The task is to find, among 14 crystals of space group Pmm2, a crystal whose formation energy is −1.13 eV/atom within 0.10 eV/atom. Calculations with r2SCAN+rVV10 in the unnamed code treat one candidate after another.

Previous calculations supply the following values of volume per atom:

| candidate | volume per atom (Å³) |
|---|---|
| TiTaMo2S8 | 18.7 |
| MgGeSn4O6 | 16.5 |
| HfTi2GeO8 | 10.9 |
| HfTi2GeS8 | 21.3 |
| SrZr2PbO6 | 14.4 |
| NbSn2BiO6 | 16.1 |
| HfTiPb2O6 | 13.4 |
| HfTi2GeSe8 | 24.4 |
| Sr2NbBiO6 | 16.5 |
| ZrTi2Pb3O9 | 13.3 |
| TiTaMo2O8 | 11.5 |
| SrCaTi2O6 | 11.7 |
| LaYNi2C4 | 12.9 |
| Pb6Te3Se2S | 31.2 |

Among crystals of space group Pmm2, a larger volume per atom has mostly gone with a higher formation energy in earlier results, and the search uses this.

We begin with SrCaTi2O6. Its formation energy comes out as −3.50 eV/atom. This is too low, so a crystal with a larger volume per atom is next: HfTi2GeSe8, with 24.4 Å³. It gives −0.94 eV/atom. The last two results, joined by a straight line, reach the target at a volume per atom of about 23.5 Å³. Next comes HfTi2GeS8, the closest left at 21.3 Å³, which gives −1.23 eV/atom. This result lies within the tolerance, which identifies the crystal being searched for.